# Search for the share of F replaced by Cl that gives BiF3 (ReO3 type) the wanted mean nearest-neighbour distance

For BiF3 (ReO3 type), the share of F replaced by Cl was sought at which the calculated mean nearest-neighbour distance equals 2.4059 Å within 0.0200 Å. All runs used PBE in CP2K. Only the settings 0, 33.3, 66.7, 83.3 and 100 % were accessible in the calculations.

At 66.7 %, the initial value is 2.5115 Å.

This is above the target, and since a single run does not show which direction to take, a second run follows at 33.3 %, giving 2.4045 Å. The result meets the target of 2.4059 Å within the tolerance, which ends the search.